You want to know which of 13 films with (10-10) faces comes to a density of states near the Fermi level of 0.70 states/eV per atom, give or take 0.03 states/eV per atom. I work through them one at a time with PBE in VASP 6.6.1. Here is the mean nearest-neighbour distance for each candidate, as known from earlier calculations.

```
candidate        crystal structure                     film  mean nearest-neighbour distance (Å)
Zr2HfN3(10-10)                   –   8 Å, Hf at the surface                                 2.23
LiAg(10-10)                      –   8 Å, Li at the surface                                 2.73
Ti4Ag(10-10)                     –  13 Å, Ag at the surface                                 2.84
Zr2TaN3(10-10)                   –   8 Å, Ta at the surface                                 2.21
NiSb(10-10)              NiAs type                   10.3 Å                                 2.56
IrTe2(10-10)             CdI2 type                   10.2 Å                                 2.61
HfTi2N3(10-10)               P-3m1                    5.4 Å                                 1.96
MnSb(10-10)              NiAs type                    7.1 Å                                 2.70
YRe2(10-10)               P6_3/mmc                    9.4 Å                                 2.73
SrMg2(10-10)              P6_3/mmc                    5.6 Å                                 3.27
YMgTl(10-10)                 P-62m                    6.5 Å                                 2.99
Sc(10-10)                      hcp                   17.2 Å                                 3.18
CoNi2Si6(10-10)              P-3m1                   13.2 Å                                 2.30
```

Among films with (10-10) faces, a larger mean nearest-neighbour distance mostly goes with a higher density of states near the Fermi level, according to earlier results. That guides which candidate I try.

First comes Ti4Ag(10-10). Its density of states near the Fermi level is 1.03 states/eV per atom.

The value is too high. Next is NiSb(10-10), with a smaller mean nearest-neighbour distance of 2.56 Å, and it gives 0.69 states/eV per atom.

It falls within the tolerance, so this crystal is the one, found after two runs.